### A search among crystals of space group Fm-3m for a chosen electronic permittivity

The task is to find, among 9 crystals of space group Fm-3m, one with an electronic permittivity of 4.30, within 0.07. Candidates are calculated one after another with PBEsol in VASP.

The following table collects the band gap of the candidates, as obtained in earlier calculations.

| candidate | band gap (eV) |
|---|---|
| Rb2TaNbO6 | 1.69 |
| K2TaNbO6 | 1.77 |
| Ba2LaTaO6 | 3.45 |
| Ba2MgSO6 | 1.51 |
| Rb2NbSbO6 | 1.94 |
| Cs3AlF6 | 6.48 |
| Ba2LaSbO6 | 4.14 |
| Na2TaNbO6 | 1.90 |
| Li2TaNbO6 | 1.94 |

For crystals of space group Fm-3m, earlier results suggest that the electronic permittivity is mostly lower where the band gap is larger. We use this as a guide. The first candidate is Ba2LaTaO6, and its electronic permittivity comes out as 4.71. Because the last result is too high, the next choice is Ba2LaSbO6, a crystal with a larger band gap (4.14 eV). It gives 4.35. This matches the target of 4.30 within the tolerance, so this crystal is the one we were looking for, found after two runs.